### Adjusting the strain along [1-100] under uniaxial stress to give SiC (P6_3mc) a chosen mean nearest-neighbour distance

The aim is a mean nearest-neighbour distance of 1.8981 Å for SiC (P6_3mc), within 0.0006 Å, by changing the strain along [1-100] under uniaxial stress. Each setting was calculated with PBE, using VASP 6.6.1. Keep in mind that we can only run the calculations at -1, -0.5, 0, +0.5 and +1 %, so the answer has to be one of those settings.

At 0 %, the starting point, the result is 1.8953 Å. The current result is too low, and stretching a crystal usually moves its atoms apart. Putting those two together, the next setting to try was +1 %. It gave 1.8983 Å. That is close enough to 1.8981 Å, so no further runs were needed.